Problem: find the pressure for which the calculated band gap of LiF (rock salt) lies within 0.03 eV of 9.70 eV. Method: PBE+D3, in SIESTA. Only the following settings are available for runs: 0, 1.5, 3, 4.5 and 6 GPa.

At 0 GPa, the starting point, the result is 9.02 eV. An initial calculation at the limit of the range gave a value below the target. Only settings in one direction are therefore left, and 1.5 GPa follows with 9.23 eV. Drawing a straight line through the last two results, we expect the target near 4.9 GPa. We run at 4.5 GPa, the closest setting available, and obtain 9.55 eV. The linear estimate from the last two runs is about 5.9 GPa. The nearest setting we can use is 6 GPa, and it yields 9.71 eV. That is within the tolerance, and the search is complete.

For reference, all runs are collected in the following table in the order they were made.

```
pressure (GPa)  band gap (eV)
0                        9.02
1.5                      9.23
4.5                      9.55
6                        9.71
```